## Locating a chosen shear modulus within crystals that contain indium

To find which of 9 crystals that contain indium has a shear modulus of 29 GPa within 1 GPa, I calculated the candidates one by one with PBEsol+D3(BJ) in SIESTA.

The table below gives the volume per atom of every candidate, taken from earlier calculations.

| candidate | structure | volume per atom (Å³) |
|---|---|---|
| AlInP2 | P3m1 | 22.57 |
| GaInAsP | Pmm2 | 23.79 |
| AlInO3 | R3c | 10.06 |
| InSe | R3m | 28.24 |
| InSb | zinc blende | 34.01 |
| In2SeS | R3m | 26.68 |
| In3BP4 | P-43m | 21.02 |
| In2AsP | P-4m2 | 26.51 |
| InAs | wurtzite | 27.93 |

I picked the next candidate using a trend seen in earlier results for crystals that contain indium, where those with a larger volume per atom mostly have a lower shear modulus.

The first candidate is AlInO3, whose shear modulus comes out as 106 GPa.

Since the result exceeds the target, the next candidate has a larger volume per atom. I took InSe (28.24 Å³) and obtained 17 GPa.

Linearly, the last two results suggest a volume per atom of roughly 25.79 Å³. The nearest remaining candidate, In2AsP (26.51 Å³), gives 29 GPa.

This crystal is therefore the one I was looking for.